Calculations with PET-OMAD-S in UPET 0.3.1 search 16 crystals that contain indium for a bulk modulus of 61.78 GPa, within 6.00 GPa. One candidate is calculated at a time. The table lists the candidates with their mean nearest-neighbour distance. The values come from earlier calculations.

| candidate | mean nearest-neighbour distance (Å) |
|---|---|
| InMo3Te3 (P6_3/m) | 2.8336 |
| Al3In2SbAs4 (Cm) | 2.5078 |
| In3BiTe4Se2 (Imm2) | 2.9767 |
| AlGa2In2Sb5 (C222_1) | 2.6929 |
| Sc3Al2InN6 (P1) | 2.1036 |
| In4SbAs2P (Pmm2) | 2.6165 |
| Al4GaInP6 (Cm) | 2.3739 |
| GaIn4Sb3P2 (Cm) | 2.5603 |
| ScAl2InSb4 (Pmm2) | 2.7115 |
| In2HgTe4 (I-42m) | 2.8178 |
| GaInO3 (R3c) | 1.9791 |
| InBP2 (R3m) | 2.1183 |
| InI (Cmcm) | 3.2021 |
| Sc3Ga3In2N8 (Pm) | 2.0099 |
| Al2In2Sb3P (P3m1) | 2.5978 |
| RbInTe2 (I4/mcm) | 3.0383 |

Earlier results for crystals that contain indium suggest a rule. A larger mean nearest-neighbour distance mostly comes with a lower bulk modulus. Candidates were chosen with this in mind.

AlGa2In2Sb5 is calculated first. Its bulk modulus comes out as 44.07 GPa. This falls short of the target. Al2In2Sb3P is chosen next, since its mean nearest-neighbour distance of 2.5978 Å is smaller. The result is 50.87 GPa. A straight line through the two latest results points to a mean nearest-neighbour distance near 2.4452 Å. Al3In2SbAs4 has a mean nearest-neighbour distance of 2.5078 Å, the closest among those left. The result is 57.67 GPa. This crystal is the one sought. The search needed three runs in total.